Screening crystals that contain lead for a given elastic constant C12

Which of 14 crystals that contain lead has an elastic constant C12 of 68.3 GPa, within 3.0 GPa? We calculate the elastic constant C12 one candidate at a time with MACE-MPA-0 in MACE. Below is the formation energy of each candidate, as obtained in earlier calculations.

```
candidate            formation energy (eV/atom)
GeSn3Pb4 (P-43m)                         0.2125
Li6PbO5 (I4mm)                          -1.7456
Ba2Hf3PbO9 (P4/mmm)                     -3.2523
SiGePb (P3m1)                            0.2751
MoPb2 (P6_422)                           0.7492
HgPbTeS (R3m)                           -0.1600
BaAl2SiPb (P3m1)                        -0.1669
Ca2MgGe2Pb (P-4m2)                      -0.2515
ZrTaPb2O6 (Fm-3m)                       -2.4034
ZnHgPbS3 (P3m1)                         -0.3796
MgSnPbSe3 (P3m1)                        -0.7122
Ba2Zr3PbO9 (P4/mmm)                     -3.0998
HfNbPb2O6 (Fm-3m)                       -2.3805
Ga4SiPb (R3m)                            0.1332
```

The choice is guided by earlier results for crystals that contain lead: where the formation energy is higher, the elastic constant C12 is mostly lower. We begin with GeSn3Pb4, which gives 24.1 GPa. The result falls short of the target. We move to a lower formation energy and take HfNbPb2O6 (-2.3805 eV/atom), which yields 101.4 GPa. A straight line through the last two results puts the target at a formation energy of about -1.2702 eV/atom. Of the remaining candidates, Li6PbO5 comes nearest (-1.7456 eV/atom), and it gives 67.4 GPa. The result is close enough to 68.3 GPa, and this crystal completes the search.